**Finding a crystal with a given surface energy among films that contain indium**

Here the task was to find, among 10 films that contain indium, a crystal with a surface energy of 0.319 J/m² (tolerance 0.040 J/m²). We worked through them one by one with SevenNet-l3i5 calculations in SevenNet.

Here is the mean nearest-neighbour distance for each candidate, as known from earlier calculations.

<table>
<tr><th>candidate</th><th>crystal structure</th><th>film</th><th>mean nearest-neighbour distance (Å)</th></tr>
<tr><td>In2SbP(11-20)</td><td>R-3m</td><td>4.0 Å</td><td>2.661</td></tr>
<tr><td>GaInAs2(11-20)</td><td>P3m1</td><td>10.5 Å</td><td>2.522</td></tr>
<tr><td>AlGa2InP4(010)</td><td>Cm</td><td>7.9 Å</td><td>2.373</td></tr>
<tr><td>AlIn2N3(100)</td><td>Cmc2_1</td><td>15.3 Å</td><td>1.987</td></tr>
<tr><td>Zr2InNi2(100)</td><td>P4/mbm</td><td>7.2 Å</td><td>2.587</td></tr>
<tr><td>AlInSbP(11-20)</td><td>R3m</td><td>6.3 Å</td><td>2.508</td></tr>
<tr><td>In5As4P(11-20)</td><td>R3m</td><td>4.3 Å</td><td>2.623</td></tr>
<tr><td>GaIn2As3(100)</td><td>Imm2</td><td>4.2 Å</td><td>2.519</td></tr>
<tr><td>Zr2InC(11-20)</td><td>P6_3/mmc</td><td>5.0 Å</td><td>2.433</td></tr>
<tr><td>AlGaIn2As4(010)</td><td>Cm</td><td>4.2 Å</td><td>2.498</td></tr>
</table>

Earlier work on films that contain indium had shown that a larger mean nearest-neighbour distance mostly meant a lower surface energy, so we chose accordingly.

The search began with AlInSbP(11-20), at 0.370 J/m². To bring the value down, the next pick had a larger mean nearest-neighbour distance. It was GaInAs2(11-20), whose mean nearest-neighbour distance was 2.522 Å, and the result was 0.406 J/m². GaInAs2(11-20) broke the rule of thumb and moved away from the target, so more than mean nearest-neighbour distance was at play. The search went on. Since the result was above the target, we moved to a larger mean nearest-neighbour distance and took Zr2InNi2(100) (2.587 Å), which gave 1.438 J/m². The result for Zr2InNi2(100) moved away from the target, against the rule of thumb, so mean nearest-neighbour distance was not all that mattered. We went on with the search. With the result above the target, we chose In2SbP(11-20), which had a larger mean nearest-neighbour distance at 2.661 Å, and got 0.325 J/m². So this crystal was the one, and the search ended.